Question: at which pressure does the minimum direct gap of Mg2FeH6 (Fm-3m) reach 1.871 eV, within 0.006 eV? The answer is obtained from LDA calculations in ABINIT 10.8.3. Calculations are available only at 0, 5, 10 and 20 GPa.

Run 1: 10 GPa, result 1.810 eV. The value falls short of the target. One run does not show which way to go, so the next is at 5 GPa, giving 1.778 eV.

By a linear estimate from the two latest runs, the target lies at about 19.5 GPa. The run is made at 20 GPa, the nearest possible setting, and gives 1.867 eV. The deviation from the target 1.871 eV is within the tolerance, so the search stops here.